What we set out to find was the biaxial strain in the (0001) plane that brought the density of AlGaSbAs (P3m1) to 4.477 g/cm³ within 0.010 g/cm³, using PBE calculations in VASP 6.6.1. Only the settings -1.6, -0.8, 0, +0.8 and +1.6 % are admissible for the calculations.

At -0.8 %, the starting point, the calculation gave 4.625 g/cm³. Since stretching a crystal usually lowers its density, and our value was too high, we went to +0.8 % next. It came out at 4.507 g/cm³. The direction was right but the step was too short. The next run, further on at +1.6 %, gave 4.450 g/cm³. In the end no setting worked. The target of 4.477 g/cm³ lay between the results for +0.8 % and +1.6 %, which were neighbours, but neither result fell within the tolerance. The closer one was +1.6 %, with 4.450 g/cm³. A straight line between the two results reached the target at about +1.22 %.